**Matching a target substitution energy within a set of tin-doped crystals that contain gallium**

The question is which of 16 tin-doped crystals that contain gallium reaches a substitution energy of 1.247 eV within 0.050 eV. Calculations with MACE-MPA-0 in MACE address one candidate at a time.

The table below lists the change in volume per atom of every candidate, taken from earlier calculations.

```
candidate,crystal structure,defect,change in volume (%)
Nb2GaC,P6_3/mmc,"Sn-doped, cell of 32 atoms",1.13
Ga4AsP3,R3m,"Sn-doped, cell of 32 atoms",2.32
AlGaO3,R-3,"Sn-doped, cell of 40 atoms",2.16
GaIn3N4,P3m1,"Sn-doped, cell of 32 atoms",1.54
Ga3AlAs4,P3m1,"Sn-doped, cell of 32 atoms",0.85
YScGaN3,P3m1,"Sn-doped, cell of 24 atoms",2.01
Zn3GaInO6,R3m,"Sn-doped, cell of 44 atoms",-0.01
Ga3AsP2,P3m1,"Sn-doped, cell of 24 atoms",1.95
Ta3BeGa,Cmmm,"Sn-doped, cell of 30 atoms",1.66
MgGa2O4,Imma,"Sn-doped, cell of 56 atoms",1.57
AlGa3P4,Amm2,"Sn-doped, cell of 32 atoms",1.37
GaInCu2O4,P-3m1,"Sn-doped, cell of 32 atoms",1.95
Ga4In2Sb3P3,Pmm2,"Sn-doped, cell of 24 atoms",0.07
Ga2In3As2P3,R3m,"Sn-doped, cell of 30 atoms",-0.01
Ga2In4As5P,P3m1,"Sn-doped, cell of 36 atoms",1.16
Zr3Nb2Ga3,P6_3/mcm,"Sn-doped, cell of 32 atoms",1.43
```

Guide for the choice: in earlier results on tin-doped crystals that contain gallium, those with a larger change in volume per atom mostly had a higher substitution energy. First candidate: Sn-doped Zr3Nb2Ga3. Its substitution energy is 0.247 eV. Below target. Sn-doped Ga4AsP3, whose change in volume per atom is larger at 2.32 %, gives 1.540 eV. From a straight line through the last two points, the target corresponds to a change in volume per atom of about 2.12 %. Sn-doped AlGaO3, at 2.16 %, comes nearest among those left and yields 1.676 eV. For Sn-doped AlGaO3 the result moved the wrong way. This shows that change in volume per atom alone does not determine the outcome. The search continues. A candidate with a smaller change in volume per atom should bring the value down. The next one is Sn-doped GaIn3N4, whose change in volume per atom is 1.54 %, and it gives 1.168 eV. A straight line through the last two results puts the target at a change in volume per atom of about 1.64 %. Nearest among those left: Sn-doped Ta3BeGa (1.66 %), giving 1.271 eV. This crystal is the one sought. Search complete.